### Finding the biaxial strain in the (001) plane at which Na3Cu5O4 (Cm) has the desired density

This search concerns Na3Cu5O4 (Cm): which biaxial strain in the (001) plane brings its density to 4.38 g/cm³, within 0.01 g/cm³? Each run is a calculation with PBE in SIESTA. Runs may be made at -2.4, -1.6, -0.8 and 0 %. No other settings are possible.

The initial run at 0 % gives a value of 4.32 g/cm³.

As stretching a crystal usually lowers its density, and the present result is too low, the setting -1.6 % lies on the appropriate side. Its run gives 4.38 g/cm³.

This agrees with the target of 4.38 g/cm³ within the tolerance. The search stops.